Problem: find a crystal among 12 crystals of space group Cm with an effective electron mass of 0.082 mₑ, within 0.020 mₑ. Method: calculate the effective electron mass with PBE in SIESTA, candidate by candidate. From earlier calculations we know the band gap of each candidate. These values are collected below.

<table>
<tr><th>candidate</th><th>band gap (eV)</th></tr>
<tr><td>Ga5InP6</td><td>1.064</td></tr>
<tr><td>AlGaInP3</td><td>1.512</td></tr>
<tr><td>KLiMoO4</td><td>3.758</td></tr>
<tr><td>TaAl2SbO8</td><td>2.095</td></tr>
<tr><td>AlGaCd3SnO8</td><td>0.539</td></tr>
<tr><td>MgZnSe2</td><td>1.852</td></tr>
<tr><td>Al3Ga3In2N8</td><td>1.291</td></tr>
<tr><td>Sc4InB2N7</td><td>0.892</td></tr>
<tr><td>HfSi4C5</td><td>1.339</td></tr>
<tr><td>Ca2ZnCdO4</td><td>1.612</td></tr>
<tr><td>AlGaInAs3</td><td>0.352</td></tr>
<tr><td>Al3In2Sb2P3</td><td>0.866</td></tr>
</table>

The choice is guided by earlier results for crystals of space group Cm, in which a larger band gap mostly comes with a larger effective electron mass.

We begin with MgZnSe2. Its effective electron mass comes out as 0.145 mₑ. The value exceeds the target, which points to a crystal with a smaller band gap. Ca2ZnCdO4 has 1.612 eV, and its calculation gives 0.318 mₑ. This runs against the rule of thumb: Ca2ZnCdO4 takes us further from the target. Other factors besides the band gap play a part, so the search goes on. Since the value is too high, we choose HfSi4C5, whose band gap is smaller, at 1.339 eV. Its result is 0.598 mₑ. Contrary to expectation, the result for HfSi4C5 lies further from the target. The band gap is only a rough guide, and we continue. To bring the value down, we pick a crystal whose band gap is smaller: Al3In2Sb2P3, at 0.866 eV. The result is 0.093 mₑ. This is the crystal we were looking for, so the search ends here.